We look for a lattice parameter a of 4.486 Å, within 0.030 Å, among 10 crystals of space group P-4m2 that contain tellurium. The lattice parameter a is calculated with PBEsol in GPAW, one candidate at a time.

The mean atomic mass is already known for every candidate. Here it is:

```
candidate,mean atomic mass (u)
Hg4Te3Se,158.02
Zn4TeSeS2,66.53
Cd4Te3Se,113.93
ZnCdTe2,108.25
Zn2TeS,72.60
NaLiHgTe2,97.14
Zn4Te3Se,90.41
Pb2TeS,143.51
Cd2TeS,96.12
GaAgTe2,108.20
```

Earlier results give us a rule of thumb for crystals of space group P-4m2 that contain tellurium. When the mean atomic mass is higher, the lattice parameter a is mostly larger too. This guides which candidate we try.

We begin with GaAgTe2 and get 4.329 Å.

That is too low. So next we pick a crystal with a higher mean atomic mass: Cd4Te3Se, at 113.93 u. It gives 4.519 Å.

From the last two results, a straight line points to a mean atomic mass of roughly 112.93 u. We take ZnCdTe2, with 108.25 u, as the closest. It gives 4.417 Å.

After three runs, the search stops here without a match. The results so far, read together with the rule that guided the search, put the wanted mean atomic mass between 108.25 u and 113.93 u. None of the untried candidates falls in that range. The closest result was for Cd4Te3Se, at 4.519 Å.